Which of 10 crystals of space group Pm-3m has an entropy at 298 K of 32 J/(K·mol of atoms), within 1 J/(K·mol of atoms)? We calculate the entropy at 298 K one candidate at a time with r2SCAN in VASP. The following table gives the known mean atomic mass of every candidate.

```
candidate  mean atomic mass (u)
Ti3AlN4                    28.3
Sc3GaO                     44.1
Ni3PtSi8                   49.7
Sc3AlO                     35.6
Ca3PbF8                    40.0
Ni3IrSi8                   49.4
CaPb3F8                    67.8
Ti3GaN4                    33.7
TiGa3N4                    39.1
CaCd3F8                    44.1
```

Among crystals of space group Pm-3m, previous calculations indicate that those with a higher mean atomic mass tend to have a higher entropy at 298 K. The search uses this trend.

The search begins with Ni3IrSi8. Its calculated entropy at 298 K is 21 J/(K·mol of atoms). The value is too low. Next comes CaPb3F8, with a higher mean atomic mass of 67.8 u, giving 33 J/(K·mol of atoms). This is the crystal sought, and the search ends after two runs.